## The share of S replaced by Se at which Zn7HgS8 (Pm) reaches the target lattice parameter a

This search looks for the share of S replaced by Se at which the lattice parameter a of Zn7HgS8 (Pm) equals 6.97 Å, with a tolerance of 0.01 Å. The calculations are done with Stillinger-Weber in LAMMPS. No setting other than 0, 12.5, 50, 87.5 and 100 % is available for a run.

At 50 %, the starting point, the result is 6.89 Å. This is too low, and one run does not show which direction to take. A second run at 0 % gives 6.72 Å. The last two runs, joined by a straight line, meet the target near 74 %. Of the available settings, 87.5 % is closest. It gives 6.97 Å. The target was 6.97 Å. This result is within the tolerance, so no further run is needed.